Calculations with PBEsol in PySCF 2.15.1 are used to find the biaxial strain in the (0001) plane for which Sc2InN3 (P-3m1) attains a minimum direct gap of 1.928 eV, to within 0.020 eV. The geometries used here had been obtained beforehand by relaxation with PBE. The settings considered here are restricted to -2.4, -1.2, 0, +1.2 and +2.4 %.

An initial run is made at -2.4 % and results in 1.872 eV. The first calculation used the setting at one end of the range and gave a value below the target. The search was accordingly restricted to the remaining side, where 0 % yielded 2.063 eV. A linear estimate from the last two runs places the target near -1.7 %. The closest setting available is -1.2 %, and it yields 1.968 eV. No setting was found that meets the target. The results for -2.4 % and -1.2 %, which are adjacent, enclose 1.928 eV, yet both lie outside the tolerance. The nearest value, 1.968 eV, is obtained with -1.2 %, and a straight line between the two results reaches the target at roughly -1.7 %.

In the table below, the runs are reproduced in the order in which they were made.

```
strain (%)	minimum direct gap (eV)
-2.4	1.872
0	2.063
-1.2	1.968
```